To find out at which share of Si replaced by Sn the mean nearest-neighbour distance of Si (diamond) equals 2.341 Å to within 0.020 Å, a series of PET-OMAD-S calculations was run in UPET. Only the settings 0, 25, 50, 87.5 and 100 % were available for the runs.

I started with a run at 100 %, which gives 2.827 Å. Run one used an end setting and came out too high. That leaves settings on one side only. Next is 87.5 %, which gives 2.704 Å. Drawing a straight line through the last two results, the target would be reached at about 51 %. The closest setting available is 50 %, and it gives 2.595 Å. The previous step went the right way without getting far enough, and so the next run at 0 %, further on, gives 2.353 Å. That is within the tolerance, so this run concluded the search.